**Finding the uniaxial strain along z at which SiC (P6_3mc) has the desired energy above the undeformed crystal**

Runs with PBEsol in the unnamed code were used to locate the uniaxial strain along z at which the energy above the undeformed crystal of SiC (P6_3mc) equals 4.5 meV/atom to within 0.8 meV/atom. Calculations can only be done at -3, -2.25, -1.5 and -0.75 %.

I started at -2.25 %, which gives 9.2 meV/atom. So far the value is too high. The next setting follows from the fact that the energy rises as the crystal is deformed further, which points to -0.75 %. Its result is 1.0 meV/atom. The results at -2.25 % and -0.75 % fall on either side of the target, so -1.5 % was chosen between them. It gives 4.0 meV/atom. This is close enough to 4.5 meV/atom, and the search ends after three runs.

Below is each run in turn, in the same order as in the text above.

| strain (%) | energy above the undeformed crystal (meV/atom) |
|---|---|
| -2.25 | 9.2 |
| -0.75 | 1.0 |
| -1.5 | 4.0 |